We have 10 crystals that contain arsenic and want one whose mean nearest-neighbour distance is 2.28 Å, plus or minus 0.02 Å. One candidate at a time, we calculate it with PET-OMAD-S in UPET 0.3.1.

We start with the mean atomic mass, which is known for all of them.

<table>
<tr><th>candidate</th><th>mean atomic mass (u)</th></tr>
<tr><td>AlGa6As5P2 (Cm)</td><td>62.99</td></tr>
<tr><td>GaIn2As3 (I-4m2)</td><td>87.35</td></tr>
<tr><td>B5As2P2N (R3m)</td><td>27.98</td></tr>
<tr><td>TaNb2VAs2P2 (Pmm2)</td><td>78.69</td></tr>
<tr><td>Ga3SbAs2 (Imm2)</td><td>80.13</td></tr>
<tr><td>AlBSbAs (Pmm2)</td><td>58.62</td></tr>
<tr><td>TaAsP (P2/c)</td><td>95.62</td></tr>
<tr><td>AlIn2Sb2As (Imm2)</td><td>95.84</td></tr>
<tr><td>Li2InAs (P4/mmm)</td><td>50.91</td></tr>
<tr><td>Al6SbAs2P3 (P3m1)</td><td>43.87</td></tr>
</table>

We can lean on what is known for crystals that contain arsenic. There, those with a higher mean atomic mass have mostly shown a larger mean nearest-neighbour distance, and this guides the choice.

For the first run we take B5As2P2N and get 1.87 Å.

Too low. We go to a higher mean atomic mass and take AlGa6As5P2, whose mean atomic mass is 62.99 u. That gives 2.40 Å.

Fitting a straight line through the last two results gives a mean atomic mass near 55.06 u. We pick AlBSbAs, at 58.62 u, the nearest one left, and get 2.27 Å.

That is within the tolerance, so this crystal is the one we were looking for, found after three runs.